We look for a crystal among 11 crystals that contain sulfur whose Young's modulus is 64.5 GPa, to within 1.0 GPa. Each candidate is calculated in turn with Stillinger-Weber, using LAMMPS 22 Jul 2025. For each candidate, the volume per atom is already known from previous calculations. The values are:

| candidate | volume per atom (Å³) |
|---|---|
| CdHg2S3 (I-4m2) | 25.03 |
| Zn5TeSe2S2 (I-4m2) | 22.86 |
| Zn4TeSe2S (Amm2) | 23.60 |
| Cd4Te2SeS (Pm) | 29.93 |
| ZnHgS2 (P6_3mc) | 22.32 |
| Zn5CdTe2S4 (Cm) | 23.46 |
| Cd4TeSe2S (Cm) | 28.39 |
| CdHgSeS (I-4m2) | 26.41 |
| Zn6Te3Se2S (P3m1) | 25.16 |
| Hg5Se2S3 (I-4m2) | 26.29 |
| Zn3CdTeSe2S (Cmm2) | 24.65 |

The choice of candidates is guided by earlier results for crystals that contain sulfur, in which a larger volume per atom mostly came with a lower Young's modulus. A first calculation, for ZnHgS2, yields 76.1 GPa. The result lies above the target. We therefore move to a larger volume per atom and calculate CdHg2S3 (25.03 Å³), which yields 76.8 GPa. Contrary to the rule of thumb, CdHg2S3 lies further from the target than before. So the volume per atom does not decide alone, and we go on. Since the value is too high, the next candidate is CdHgSeS, with a larger volume per atom of 26.41 Å³. Its result is 72.7 GPa. From a linear estimate through the last two results, the target lies near a volume per atom of 29.17 Å³. The closest remaining candidate is Cd4Te2SeS, at 29.93 Å³, which gives 64.5 GPa. This crystal therefore meets the requirement, which completes the search.